Problem: at which biaxial strain in its plane does the electron affinity of Bi3SbTe6 (single layer) reach 4.7 eV, within 0.1 eV? Calculations with PBE in VASP answer this. All structures come from an earlier relaxation with PBEsol, a different method. The setting must be one of -2.4, -1.2, 0, +1.2 and +2.4 %, as no other runs are possible.

Starting at 0 %, the result is 4.3 eV. Too low so far. A second run at +1.2 %, needed to see the direction, gives 4.5 eV. A straight line through the last two runs reaches the target at about +2.4 %. The nearest available setting is +2.4 %, which gives 4.7 eV. The search therefore ends here, after three runs, with a result close enough to 4.7 eV.